The aim is the strain along [100] under uniaxial stress at which Ta2O5 (C2/c) has a volume per atom of 11.88 Å³, within 0.01 Å³. Runs with WC in SIESTA are used to find it. Runs are available only at 0, +0.75, +1.5 and +2.25 %.

At 0 %, the first result is 11.84 Å³.
It is known that stretching a crystal usually gives it more volume. The value so far being too low, +0.75 % was chosen next and gave 11.88 Å³.
This lies within the tolerance of the target, so the search ends.